At which pressure does the Drude plasma energy of Nb (bcc) reach 10.4 eV, to within 0.1 eV? Calculations with LDA in VASP 6.6.1 are used to find out. Runs are possible at 0, 5, 10, 15 and 20 GPa and at no other settings.

The search starts at 0 GPa. The result there is 9.5 eV.
With the first run already at an end of the range and its value too low, there was just one direction left to go. Moving that way to 10 GPa gave 10.0 eV.
Drawing a straight line through the last two results, we expect the target at about 18.0 GPa. The nearest setting we can use is 20 GPa. It gives 10.4 eV.
The value lies inside the tolerance, so the search finishes with three runs.